Which of 13 crystals of three elements reaches a minimum optical phonon frequency of 64.14 cm⁻¹ within 6.00 cm⁻¹? We answer this by calculating each candidate in turn with PBEsol in Quantum ESPRESSO. From earlier calculations, the bulk modulus of each candidate is known:

```
candidate,structure,bulk modulus (GPa)
ScRhS,half-Heusler,135
Sc3InC,Pm-3m,105
CsRbH2,R-3m,11
SrCu2Si2,I4/mmm,96
LiGaC,half-Heusler,129
ScTaO4,Pnc2,182
ZrGeC2,R3m,151
NaNO3,R-3c,29
YInN2,P-4m2,123
B2SbAs,P-4m2,120
Ge2SiN4,spinel,262
SrCd2As2,P-3m1,53
Al4Sb3As,P3m1,57
```

The search draws on earlier results for crystals of three elements, in which the minimum optical phonon frequency is mostly higher where the bulk modulus is higher.

1. CsRbH2 comes first and gives 45.33 cm⁻¹.
2. Since the value lies below the target, we choose a higher bulk modulus and calculate SrCd2As2 (53 GPa), which gives 59.51 cm⁻¹.

This crystal is the one the search looks for, so it ends here.